Control of the strain normal to the plane of Mg2Zn3O5 (Imm2) by the biaxial strain in the (001) plane

The task is to find the biaxial strain in the (001) plane at which Mg2Zn3O5 (Imm2) has a strain normal to the plane of −1.12 %, within 0.10 %, using MACE-MPA-0 in MACE. Calculations are available only at the following settings: -1, -0.5, +0.5 and +1 %.

A first run is made at +1 %. It gives −1.46 %. The value so far is too low. Since a crystal that is stretched in a plane usually gets thinner across it, the next run uses −0.5 %, which gives 0.70 %.

With the target between the values at −0.5 % and +1 %, the search moves to +0.5 %, which gives −0.72 %. The search ends without a setting that meets the target. The settings +0.5 % and +1 % are adjacent, and their results enclose −1.12 %, yet both lie outside the tolerance. Of the two, +1 % comes closest with −1.46 %. Interpolating linearly gives about +0.77 %.

The table lists each of these runs in sequence.

| strain (%) | normal strain (%) |
|---|---|
| 1 | −1.46 |
| −0.5 | 0.70 |
| 0.5 | −0.72 |